This section shows how the pressure needed for a maximum zone-centre phonon frequency without LO shift of 178.75 cm⁻¹ in LaP (rock salt) can be found by calculation. We accept a deviation of 2.00 cm⁻¹ and use PBEsol in the unnamed plane-wave code. The available settings are limited to 0, 2, 4 and 8 GPa, and the answer must be sought among these.

The first run, at 0 GPa, gives 167.71 cm⁻¹. With the first run at an end of the range and its result too low, the remaining candidates lie on one side. 4 GPa is run next and gives 186.33 cm⁻¹. A straight line through the last two results reaches the target at about 2.4 GPa. The nearest available setting is 2 GPa, which gives 177.46 cm⁻¹. With this result the target is met within the tolerance. In total the search required three runs.

Each run mentioned in this section appears in the table below, in chronological order.

```
pressure (GPa)  max. phonon at Γ, no LO shift (cm⁻¹)
0                                             167.71
4                                             186.33
2                                             177.46
```